For CdO (rock salt), the goal is a mean nearest-neighbour distance of 2.1618 Å, with a tolerance of 0.0100 Å. The setting to vary is the share of Cd replaced by Zn, and each run is a PBE calculation in Quantum ESPRESSO. The available runs cover 0, 25, 50, 75 and 100 % and nothing in between.

The first run, at 25 %, gives 2.3393 Å. That is too high, and a single run does not show which way to go, so a second run follows at 50 %. It gives 2.2868 Å.

The value moved toward the target without reaching it. Going further on, to 75 %, gives 2.2361 Å. Since the last step helped but fell short, the next run is at 100 %, further in the same direction. It returns 2.1662 Å. This lies close enough to the target to end the search.